## Finding the biaxial strain in the (010) plane that gives AlInCu2O4 (C2/m) a chosen strain normal to the plane

For AlInCu2O4 (C2/m), we look for the biaxial strain in the (010) plane at which the strain normal to the plane comes to 0.88 %, within 0.09 %. Each run is a calculation with PET-OMat-S in UPET. Calculations are available only at the following settings: -1, -0.5, +0.5 and +1 %.

The first run, at +0.5 %, gives −0.39 %.

The value so far is too low. Since a crystal that is stretched in a plane usually gets thinner across it, the next setting should lie on the side this indicates, so we try −0.5 %. It gives 0.45 %.

A linear estimate from the last two runs puts the target at about −1.01 %. The nearest setting we can use is −1 %, and it gives 0.92 %.

The search therefore ends after three runs, since the result is within the tolerance.